Searching crystals that contain tin for a given formation energy

Among 11 crystals that contain tin, I looked for one with a formation energy of −0.7934 eV/atom to within 0.1000 eV/atom, running PBEsol in VASP 6.6.1 on one candidate after the other.

Earlier calculations already provide the volume per atom of all candidates:

| candidate | structure | volume per atom (Å³) |
|---|---|---|
| ZrHf3Sn4S16 | P2/m | 22.9 |
| SnSeO4 | C2/c | 15.2 |
| Sn3PbSe8 | Cmmm | 28.2 |
| CoCu2SnS4 | Fmm2 | 18.6 |
| Zr5SiSn3 | P6_3/mcm | 20.7 |
| HfAgSn | half-Heusler | 23.8 |
| ZrMn2SnO6 | R3 | 11.8 |
| HfSnO3 | Pnma | 13.8 |
| In2Ni3Sn | P-6m2 | 16.8 |
| ZrHfSn2O6 | Fm-3m | 13.9 |
| BaCaSn2O6 | P4/mmm | 13.6 |

For crystals that contain tin, earlier results link a larger volume per atom to a higher formation energy in most cases. This is used to pick the next candidate.

The search begins with HfAgSn, which gives 0.1938 eV/atom. The last result lies above the target. Going to a smaller volume per atom, the choice is CoCu2SnS4 with 18.6 Å³, giving −0.3421 eV/atom. Linearly, the last two results point to a volume per atom near 14.2 Å³. The next candidate is ZrHfSn2O6, whose volume per atom of 13.9 Å³ is nearest, and it gives −2.4713 eV/atom. A linear estimate from the last two points places the target near a volume per atom of 17.6 Å³. The nearest candidate left is In2Ni3Sn (16.8 Å³), which gives −0.2714 eV/atom. Drawing a straight line through the last two results gives a volume per atom of roughly 16.1 Å³. The closest remaining match is SnSeO4 at 15.2 Å³, with a result of −0.8466 eV/atom. The value is acceptably close to −0.7934 eV/atom, which makes this crystal the answer.